Selection of films with (11-20) faces by surface energy

PBE calculations in the unnamed code are used to find, among 14 films with (11-20) faces, one with a surface energy of 2.39 J/m². A result within 0.09 J/m² counts as a match. Candidates are calculated one by one. The table lists the mean nearest-neighbour distance of each candidate, taken from earlier calculations.

| candidate | crystal structure | film | mean nearest-neighbour distance (Å) |
|---|---|---|---|
| CaEu(11-20) | WC type | 9.7 Å | 3.86 |
| MgZn3Se2S2(11-20) | P3m1 | 10.0 Å | 2.38 |
| Sn2SeS(11-20) | R-3m | 8.4 Å | 2.70 |
| Co3Ge2(11-20) | P-6m2 | 7.9 Å | 2.36 |
| TaPbS2(11-20) | P6_3/mmc | 6.8 Å | 2.53 |
| BN(11-20) | wurtzite | 3.8 Å | 1.46 |
| LiGaTe2(11-20) | R3m | 11.0 Å | 2.60 |
| AlGaIn2N4(11-20) | P3m1 | 8.4 Å | 1.95 |
| BeCdTeSe(11-20) | P3m1 | 12.5 Å | 2.37 |
| Li5Al4(11-20) | P-3m1 | 4.5 Å | 2.66 |
| Al2In2CoAu(11-20) | R-3m | 8.4 Å | 2.50 |
| MgSnO3(11-20) | R-3 | 5.3 Å | 2.02 |
| ZrHfCN(11-20) | R3m | 4.9 Å | 2.20 |
| GaAlP2(11-20) | P3m1 | 7.8 Å | 2.34 |

Earlier results for films with (11-20) faces show that a larger mean nearest-neighbour distance mostly goes with a lower surface energy. This guides the choice of candidates.

BeCdTeSe(11-20) is calculated first. It gives 0.20 J/m². The value falls short. Moving to a smaller mean nearest-neighbour distance, the next candidate is AlGaIn2N4(11-20) (1.95 Å). It gives 1.24 J/m². A linear estimate from the last two results gives a mean nearest-neighbour distance of about 1.49 Å. The closest remaining candidate is BN(11-20), at 1.46 Å. The result is 2.45 J/m². This crystal is the one sought. The search ends.